### Choosing a crystal with a set effective hole mass from a group of crystals that contain tin

I wanted to find out which of 12 crystals that contain tin had an effective hole mass of 0.345 mₑ, within 0.050 mₑ. The candidates were calculated one at a time with r2SCAN in VASP. The atomic positions and cell shapes came from an earlier relaxation with PBEsol.

The table below lists the band gap of each candidate, taken from earlier calculations.

```
candidate           band gap (eV)
Cs2BaSnI6 (P4/m)            1.751
Ca2TiSnO6 (Pmm2)            3.384
TiSiSn2O8 (Cmm2)            2.420
Si3SnO8 (Immm)              4.388
Ge2Sn2TeSeS2 (P1)           0.392
Si3Ge3SnC (Pmm2)            0.298
Si2GeSnO8 (Cmm2)            3.183
Hf2GeSnO8 (Immm)            2.683
SnSiO4 (Pmn2_1)             2.731
ZrTiSn2O6 (P4/mmm)          1.398
Si3SnC4 (Cm)                2.329
Y2SnPbO6 (R32)              1.425
```

Since earlier results for crystals that contain tin mostly paired a larger band gap with a larger effective hole mass, this was used to decide which candidate to try.

First, Ca2TiSnO6 was calculated, giving an effective hole mass of 1.614 mₑ.

Since the result was above the target, I moved to a smaller band gap and took ZrTiSn2O6 (1.398 eV). This gave 0.374 mₑ.

The result was within the tolerance, so this crystal was the one looked for.